We search 13 crystals that contain aluminium for one with a band gap of 5.1 eV, allowing 0.2 eV either way. Each candidate is calculated on its own, with HSE06 in the unnamed code. A different method, PBEsol, was used earlier to relax the crystal structures.

The mean atomic mass is already known for every candidate. Here it is:

```
candidate,structure,mean atomic mass (u)
Al5B3N8,Pm,17.46
AlGa2In3As6,P3m1,80.03
AlGaAsP,Pc,50.65
NbAlO4,P-4m2,30.65
ScAlIn4As2N4,P3m1,61.42
YSc2AlN4,I4/mmm,32.73
AlIn4Sb2P3,Cm,82.27
Al2FeBiO6,R3,41.48
AlMo2Si2N5,R3m,34.51
LaScAl2O6,I-42m,33.38
NbAlO4,P2_1,30.65
AlGaO3,R3c,28.94
ScAlIn4N6,P3m1,51.27
```

For crystals that contain aluminium, a higher mean atomic mass mostly goes with a smaller band gap, as earlier results show. That helps us decide which candidate to try.

Our first candidate, ScAlIn4N6, gives 1.7 eV.

Too low. So we look for a lower mean atomic mass and choose Al5B3N8, at 17.46 u. Its result is 5.2 eV.

We have found our crystal, so the search is finished.